For TlCl (CsCl type), the pressure is sought at which the volume per atom comes to 18.1 Å³, with a tolerance of 0.4 Å³. Each run is a PBEsol calculation in the unnamed code. Calculations are available only at -2, -1, 0, 0.9, 2.1, 4.5, 9, 15, 22.5 and 30 GPa.

A first calculation at 0 GPa yields 26.8 Å³.

It is known that pressure lowers the volume per atom. Given a result that is too high, the search continued with 15 GPa, which gave 20.7 Å³.

A straight line through the last two runs reaches the target at about 21.39 GPa. The nearest available setting is 22.5 GPa, which gives 19.3 Å³.

A linear estimate from the last two runs places the target near 28.93 GPa. The closest setting that can be used is 30 GPa, and it yields 18.3 Å³.

This meets the target 18.1 Å³ within the tolerance, and no further run is needed.